Among 16 crystals of four elements, the aim is an elastic constant C33 of 44.2 GPa within 10.0 GPa. Candidates are calculated one after another with PET-MAD-S 1.6 in UPET 0.3.1.

The table below lists the mean nearest-neighbour distance of each candidate, taken from earlier calculations.

| candidate | structure | mean nearest-neighbour distance (Å) |
|---|---|---|
| Ba2Ag2SeC | P-6m2 | 2.7500 |
| YScInN3 | I4mm | 2.2570 |
| MgCdTeSe | P3m1 | 2.6556 |
| GaBAsN | R3m | 1.7944 |
| Zr2HfCN2 | P3m1 | 2.2848 |
| Al3Ga3Sb5P | P3m1 | 2.5848 |
| MgCdSn2O6 | R3 | 2.0652 |
| HfTa2Nb2C5 | R-3m | 2.2406 |
| NaSr2SiBr | P4mm | 2.9976 |
| Hg6TeSe2S3 | P3m1 | 2.6163 |
| Zn2Pb2As3P | R3m | 2.5238 |
| Zr2HfNb2N5 | R3m | 2.2308 |
| NbZn2BAs4 | I-4 | 2.2446 |
| Zr2Ge2PBr | P4mm | 2.7391 |
| CsLaMoO5 | P4/nmm | 2.0745 |
| LaYPt4Ge4 | P4mm | 2.6470 |

Since earlier results for crystals of four elements show a lower elastic constant C33 mostly where the mean nearest-neighbour distance is larger, the candidates are chosen with this in mind.

For HfTa2Nb2C5, the first candidate, the result is 397.5 GPa.

Too high. Moving to a larger mean nearest-neighbour distance, the next choice is NaSr2SiBr (2.9976 Å), which yields 25.6 GPa.

Too low. Moving to a smaller mean nearest-neighbour distance, the next choice is Ba2Ag2SeC (2.7500 Å), which yields 40.5 GPa.

Ba2Ag2SeC meets the target with 40.5 GPa, after three runs.